### Band gap of AlGa2InO6 (R3) as a function of biaxial strain in the (0001) plane

Which biaxial strain in the (0001) plane brings the band gap of AlGa2InO6 (R3) to 2.592 eV? We accept results within 0.020 eV. Each run is done with CP2K at the LDA level. Structure relaxation was done separately, with PBE. Runs are only possible at -3, -2, -1 and 0 %.

At 0 %, the first calculation gives 2.256 eV.

Run one sat at the edge of the available settings. The value it gave was too low. So the search can only move one way from here. Next up is -1 %, which gives 2.386 eV.

The last two runs suggest, by a straight line, a setting of about -2.6 %. The closest we can use is -3 %. It gives 2.595 eV.

That is within the tolerance of the target. The search ends here.